Candidate by candidate, r2SCAN calculations in the unnamed plane-wave code test 12 crystals that contain antimony for a density of states near the Fermi level within 0.020 states/eV per atom of 0.269 states/eV per atom. Earlier calculations already give the mean nearest-neighbour distance of each candidate, listed below.

| candidate | structure | mean nearest-neighbour distance (Å) |
|---|---|---|
| PdSb | NiAs type | 2.76 |
| Al2In2Sb3As | Imm2 | 2.75 |
| NaSb | P6_3/mmc | 2.98 |
| LaAuSb2 | P4/nmm | 3.03 |
| Cu3SbSe4 | I-42m | 2.43 |
| Ni4Sn2BiSb | I4/mmm | 2.60 |
| NaSb | zinc blende | 3.01 |
| Ga8AuSb | C222 | 2.63 |
| Sc2Sb | P4/nmm | 2.95 |
| InSbTe4 | Cmmm | 2.94 |
| Zr2Sb | I4/mmm | 2.93 |
| In4SbPN2 | Cm | 2.30 |

In earlier results for crystals that contain antimony, candidates whose mean nearest-neighbour distance is larger mostly have a density of states near the Fermi level that is higher. This guides which one the search tries. The search starts with PdSb. Its density of states near the Fermi level is 0.418 states/eV per atom. That is too high, so we pick a crystal with a smaller mean nearest-neighbour distance: Ga8AuSb, with 2.63 Å. It gives 0.297 states/eV per atom. A straight line through the last two results puts the target at a mean nearest-neighbour distance of about 2.60 Å. Of the remaining candidates, Ni4Sn2BiSb comes nearest with 2.60 Å, and it gives 0.632 states/eV per atom. The value for Ni4Sn2BiSb moves the wrong way. Other factors besides the mean nearest-neighbour distance are at work, so we keep searching. To bring the value down, we try Cu3SbSe4, with a mean nearest-neighbour distance of 2.43 Å, which is smaller. It returns 0.258 states/eV per atom. With that, the search finds its crystal and ends.